### Search among crystals that contain magnesium for a set band gap

Which of 8 crystals that contain magnesium has a band gap of 1.08 eV, within 0.07 eV? We calculate the band gap one candidate at a time with LDA in GPAW. Structures used here come from earlier relaxations with PBEsol. The table below lists the mean atomic mass of each candidate, which is already known:

\begin{tabular}{lrr}
\hline
candidate & structure & mean atomic mass (u) \\
\hline
Mg2SiGeN4 & Pc & 26 \\
MgS & P6\_3mc & 28 \\
MgCd2S3 & P3m1 & 58 \\
MgZnCd2Te2S2 & P1 & 79 \\
MgTeO4 & Cmcm & 36 \\
SrCaMg2O8 & P-1 & 25 \\
MgCdTe2 & I-42d & 98 \\
Mg3Zn2CdO6 & Cm & 34 \\
\hline
\end{tabular}

The choice is guided by earlier results for crystals that contain magnesium: where the mean atomic mass is higher, the band gap is mostly smaller. The first candidate is MgS, and its band gap comes out as 3.21 eV. To bring the value down, the next candidate has a higher mean atomic mass. This is MgZnCd2Te2S2 at 79 u, giving 1.09 eV. The result is close enough to 1.08 eV, and this crystal completes the search.